**Tuning the lattice parameter b of Cd3Se2S (Cmc2_1) by share of Cd replaced by Mg**

The aim is to find the share of Cd replaced by Mg at which the lattice parameter b of Cd3Se2S (Cmc2_1) reaches 7.2050 Å, within 0.0050 Å. This is determined by a series of PBEsol calculations in VASP 6.6.1. Calculations are available only at the following settings: 0, 33.3, 66.7, 83.3 and 100 %.

The initial setting is 33.3 %. This gives 7.2926 Å. As the result exceeds the target and its dependence on the setting is not yet known, a second point is taken at 66.7 %, which gives 7.2395 Å. A straight line through the last two results reaches the target at about 88 %. The nearest available setting, 83.3 %, gives 7.2152 Å. The last step moved in the right direction but not far enough. The next run is therefore made further on, at 100 %, and gives 7.1916 Å. The settings 83.3 % and 100 % are neighbours, and the target of 7.2050 Å lies between their results, but neither result is within the tolerance. The closer of the two is 83.3 %, with 7.2152 Å. A linear interpolation between them reaches the target at about 91 %.